One at a time, 11 crystals that contain strontium are calculated with MACE-MPA-0 in MACE 0.3.16 until one shows an elastic constant C44 of 103.5 GPa, within 4.0 GPa. Earlier calculations provide the formation energy for every candidate, as collected in the following table.

```
candidate    structure  formation energy (eV/atom)
SrZrCO            P3m1                     -1.4943
SrCaTeS            R3m                     -1.8937
BaSr2Hf3O9       P-3m1                     -3.5229
SrEuTi2O6       P4/mmm                     -3.2947
SrCd2SbP          P3m1                     -0.5256
BaSrBi5Sb       P4/mmm                     -0.4653
SrTi2GeO6       P4/mmm                     -2.6865
SrZrAl2O6       P4/mmm                     -3.0416
Sr2ZrRuO6       P4/mmm                     -2.6151
SrSi2Ge2         P-3m1                     -0.1150
SrGa3       Cu3Au type                     -0.2205
```

For crystals that contain strontium, earlier results indicate that the elastic constant C44 is mostly lower where the formation energy is higher. The search uses this as a guide. First comes SrZrCO, with an elastic constant C44 of 16.6 GPa. That is too low, so a crystal with a lower formation energy comes next: BaSr2Hf3O9, whose formation energy is -3.5229 eV/atom. It gives 105.5 GPa. Since this is within the tolerance of the target value, this crystal is the one that was looked for, found after two runs.